We want the thickness of a film with (11-20) faces at which MoP (WC type) has a mean nearest-neighbour distance of 2.401 Å, to within 0.001 Å, and we find it with PET-MAD-S 1.6 calculations in UPET 0.3.1. The choice is limited to the settings that can actually be calculated, namely 4.9, 6.5, 8.1 and 9.7 Å.

We start at 8.1 Å and get 2.404 Å. That lies above the target. To see which way to go, a second run is made at 6.5 Å, and it gives 2.401 Å. That is within the tolerance, so the search ends here after two runs.